For GaInSbAs (Pmm2), which pressure gives a density of 5.9 g/cm³ within 0.1 g/cm³? Calculations with PET-OMat-S in UPET 0.3.1 answer this. We can run at 0, 1.5, 3, 4.5 and 6 GPa and at no other setting.

First run, at 4.5 GPa: 5.7 g/cm³. The last result was too low. The next step follows because pressure raises the density. It is 6 GPa, which gives 5.9 g/cm³. This is within the tolerance. The search ends after two runs.